At which biaxial strain in the (0001) plane does the strain normal to the plane of HfSiC2 (R3m) reach -0.5 %, within 0.1 %? Calculations with rev-vdW-DF2 in CP2K answer this. Runs are possible only at -2, -1, +1 and +2 %.

First run: +2 %, giving -1.0 %. The value so far is too low. Since a crystal that is stretched in a plane usually gets thinner across it, the next run moves to -1 %, which gives 0.5 %. By a linear estimate, the target lies at about +1.0 %. Running at the nearest setting, +1 %, yields -0.5 %. The target of -0.5 % is met within the tolerance, and the search is complete after three runs.

Each run named in the text is listed here, earliest first.

```
strain (%)  normal strain (%)
2                        -1.0
-1                        0.5
1                        -0.5
```